The question is at which thickness of a film with (110) faces the minimum direct gap of AlN (rock salt) comes to 1.272 eV to within 0.007 eV. It is answered by calculations with PBEsol in Quantum ESPRESSO 7.5. Only the settings 5.7, 11.5, 17.2 and 22.9 Å are available for the calculations.

First setting: 17.2 Å. Result: 1.259 eV. With the result below the target and only one point available, a probe at 22.9 Å follows and yields 1.276 eV. This meets the target of 1.272 eV within the tolerance, and the search stops here.